The task is to find, among 8 crystals of space group P3m1 that contain bromine, a crystal with a Fermi velocity of 6.112 ×10⁵ m/s, to within 0.200 ×10⁵ m/s, calculating one candidate at a time with PBE in VASP.

The table below gives the mean atomic mass, which we already have for each candidate.

```
candidate  mean atomic mass (u)
Hg2PBr                      128
CoHgAsBr                    104
Cu2BrN                       55
Ni2BrN                       53
Hg2SbBr                     151
CoNiPBr                      57
NiHgAsBr                    104
Hg2AsBr                     139
```

For crystals of space group P3m1 that contain bromine, earlier results show that the mean atomic mass and the Fermi velocity mostly rise together, with a higher mean atomic mass going along with a higher Fermi velocity, and that guides the search.

Our first pick is Ni2BrN. It comes out at 2.219 ×10⁵ m/s.

The value is too low. The next choice is therefore Hg2PBr, which has a higher mean atomic mass of 128 u, and its result is 6.096 ×10⁵ m/s.

With that result, close to 6.112 ×10⁵ m/s, this crystal is the one the search was looking for.